# Searching crystals of space group Pm-3m for a target effective electron mass

Goal: among 9 crystals of space group Pm-3m, one with an effective electron mass of 0.18 mₑ, within 0.01 mₑ. Candidates run one by one with LDA in Quantum ESPRESSO. From earlier calculations, the candidates have the following band gaps.

| candidate | band gap (eV) |
|---|---|
| Ba3PbSe4 | 1.5 |
| Ca4SeO3 | 2.5 |
| Sr4TeS3 | 1.8 |
| BaPb3Se4 | 0.4 |
| Ca4Se3O | 1.8 |
| Ba3CdF8 | 4.5 |
| Ba3MgO4 | 0.5 |
| BaCd3F8 | 3.2 |
| Al3InN4 | 1.9 |

In earlier results for crystals of space group Pm-3m, the effective electron mass is mostly larger when the band gap is larger. This is used to pick candidates. Run 1 is BaPb3Se4, with effective electron mass at 0.11 mₑ. The result is too low, so Ba3PbSe4 follows, its band gap larger at 1.5 eV. Result 0.18 mₑ. It is within tolerance, so this is the crystal sought.